### Finding the strain along [001] under uniaxial stress that gives WSi2 (I4/mmm) its wanted Drude plasma energy

Which strain along [001] under uniaxial stress gives WSi2 (I4/mmm) a Drude plasma energy of 2.825 eV, within 0.010 eV, is the question here, and calculations with PBEsol in the unnamed code settle it. Only the settings -1.5, 0, +1.5 and +3 % enter the calculations, so the answer must come from among them.

The search starts at 0 %, where the result is 2.767 eV.

This is too low, and a single run does not show which way to go, so a second run follows at -1.5 %. It gives 2.738 eV.

A straight line through the last two runs reaches the target at about +3.0 %. The nearest available setting is +3 %, and it gives 2.959 eV.

The target lies between the results at 0 % and +3 %, so the next run is at +1.5 %, between them. It gives 2.819 eV.

This meets the target of 2.825 eV within the tolerance, so no further runs are needed.

An interpolation between the runs locates exactly 2.825 eV near +1.56 %.

The table below lists every run described above, in the order in which it was made.

| strain (%) | Drude plasma energy (eV) |
|---|---|
| 0 | 2.767 |
| -1.5 | 2.738 |
| 3 | 2.959 |
| 1.5 | 2.819 |